Search among 13 crystals of space group Cm for one with a maximum zone-centre phonon frequency without LO shift of 341 cm⁻¹, with a tolerance of 20 cm⁻¹. The maximum zone-centre phonon frequency without LO shift of each candidate is calculated in turn, with PET-OMAD-S in UPET 0.3.1. The mean atomic mass of each candidate is already known and is listed below.

<table>
<tr><th>candidate</th><th>mean atomic mass (u)</th></tr>
<tr><td>Ge9Sn</td><td>77</td></tr>
<tr><td>Si2GeSnC2</td><td>45</td></tr>
<tr><td>CdPbSe2</td><td>119</td></tr>
<tr><td>InBN2</td><td>38</td></tr>
<tr><td>YGa2InN4</td><td>50</td></tr>
<tr><td>Si2Ge2C</td><td>43</td></tr>
<tr><td>Ge5Pb3</td><td>123</td></tr>
<tr><td>Al2Ga2InAs5</td><td>68</td></tr>
<tr><td>AlGaInN3</td><td>42</td></tr>
<tr><td>Ti4Al3Mo</td><td>46</td></tr>
<tr><td>Al2InSbP2</td><td>59</td></tr>
<tr><td>In7Sb4As3</td><td>108</td></tr>
<tr><td>ScGa4InN6</td><td>44</td></tr>
</table>

For crystals of space group Cm, past results show a higher mean atomic mass usually together with a lower maximum zone-centre phonon frequency without LO shift. Candidates are picked accordingly.

For In7Sb4As3, the first candidate, the calculated maximum zone-centre phonon frequency without LO shift is 206 cm⁻¹.

Since this falls short, a candidate with a lower mean atomic mass is chosen: Ge9Sn (77 u), which returns 276 cm⁻¹.

Too low. Next is Al2Ga2InAs5, which has a lower mean atomic mass (68 u), giving 351 cm⁻¹.

Found it. This crystal meets the tolerance after three runs.